The task is to find, among 12 crystals that contain tin, a crystal with a formation energy of -2.8881 eV/atom give or take 0.1000 eV/atom. We work through the candidates one by one, using PBE in the unnamed plane-wave code. Here are the values of volume per atom for the candidates, known from earlier calculations.

```
candidate	structure	volume per atom (Å³)
Zr2HfSnO8	I-42m	11.63
Cu3Sn2Bi3	P4mm	23.14
CuSn	NiAs type	19.34
Cu3Ag3Sn2	P4mm	17.40
Pd3GeSn2	R-3m	18.64
Si4GeSn3	P-43m	26.40
SnSiO4	C222_1	17.50
BaSrHfSnO6	Pmmm	14.38
HfSn3S8	P-4m2	23.41
InRuSn4	I4/mcm	23.97
Ti2SnPb3O9	P4mm	14.50
Si14Ge4SnC	P1	20.33
```

For crystals that contain tin, earlier results point to a simple trend: the volume per atom and the formation energy tend to rise together, so a larger volume per atom mostly means a higher formation energy. That trend guides our choice.

1. The first candidate is Pd3GeSn2, and its formation energy comes out at -0.3176 eV/atom.
2. The value lies above the target, so we turn to Zr2HfSnO8, whose volume per atom of 11.63 Å³ is smaller. It comes out at -2.9200 eV/atom.

With that, this crystal meets the target of -2.8881 eV/atom, and no further candidates need checking.